Using GPAW with PBEsol, we search for the strain along [100] under uniaxial stress at which the density of BaCu2S2 (I4/mmm) equals 5.92 g/cm³ within 0.01 g/cm³. Calculations can only be run at the following settings: -2, -1, 0, +1 and +2 %.

Starting at 0 %, we obtain 5.89 g/cm³.

The value so far is too low. Since stretching a crystal usually lowers its density, the next setting should be −1 %, which gives 5.92 g/cm³.

This result is close enough to the target, so no further runs are needed.